## Finding the biaxial strain in the (010) plane at which Si2N2O (Cmc2_1) reaches a wanted effective hole mass

At which biaxial strain in the (010) plane does the effective hole mass of Si2N2O (Cmc2_1) reach 2.48 mₑ, within 0.04 mₑ? We answer this with mBJ calculations in VASP 6.6.1. Before the calculations, the structures were relaxed using PBEsol. Runs can be performed at -1.2, 0, +1.2 and +2.4 %, but not at any intermediate setting.

The first calculation, at 0 %, yields 2.77 mₑ. This is too high, and one run does not show which way to go, so we try +1.2 %, which gives 2.48 mₑ. This matches the target of 2.48 mₑ within the tolerance, so the search ends.